Target band gap among crystals that contain phosphorus

The search covers 14 crystals that contain phosphorus. Band gap is calculated successively with rSCAN in GPAW until a value within 0.1 eV of 1.0 eV is found. Before the property calculations, each structure was relaxed with PBE.

The following table lists the known mean atomic mass of each candidate.

| candidate | mean atomic mass (u) |
|---|---|
| Al4AsP3 (P-43m) | 34.47 |
| Al3SbP2 (P3m1) | 44.11 |
| AlGa2P3 (Cmc2_1) | 43.23 |
| Co2ReWP2 (Pmn2_1) | 91.64 |
| Al2SbP (Pmn2_1) | 51.67 |
| Al3As2P (P3m1) | 43.63 |
| Al4As3P (Amm2) | 45.46 |
| Ga3As2P (P3m1) | 65.00 |
| GaBSbP (Pmm2) | 58.32 |
| GaIn2As2P (I-4m2) | 80.03 |
| Cr2AsP (P-6m2) | 52.47 |
| Al2GaAs2P (I-4m2) | 50.75 |
| In3SbP2 (P3m1) | 88.03 |
| Ga2AsP (P-4m2) | 61.34 |

For crystals that contain phosphorus, earlier results indicate that the band gap is mostly smaller where the mean atomic mass is higher. Candidates are selected accordingly.

The first candidate is Al4As3P. Its band gap is 1.7 eV. Above target. A candidate with a higher mean atomic mass is taken: Ga2AsP, mean atomic mass = 61.34 u, giving 1.3 eV. Linear estimate from the last two results: mean atomic mass ≈ 73.25 u. Nearest remaining candidate: GaIn2As2P (80.03 u), result 0.3 eV. A straight line through the last two results puts the target at a mean atomic mass of about 66.95 u. Of the candidates left, Ga3As2P comes nearest, at 65.00 u, and it gives 1.0 eV. This crystal is the one that was looked for.